The task is to find the biaxial strain in the (001) plane at which Li2CN2 (I4/mmm) has a bulk modulus of 47.9 GPa, to within 0.7 GPa. The answer is sought through PBEsol calculations in Quantum ESPRESSO. Only the settings -3, -1.5, 0, +1.5 and +3 % may be used for the runs.

A first run at 0 % gives 51.6 GPa. The value exceeds the target. As one run does not reveal the direction, +3 % is tried next, giving 44.9 GPa. A linear estimate from the last two results places the target near +1.7 %. The closest setting that can be used is +1.5 %, which yields 48.2 GPa. The result meets the target within the tolerance, and the search stops here, after three runs.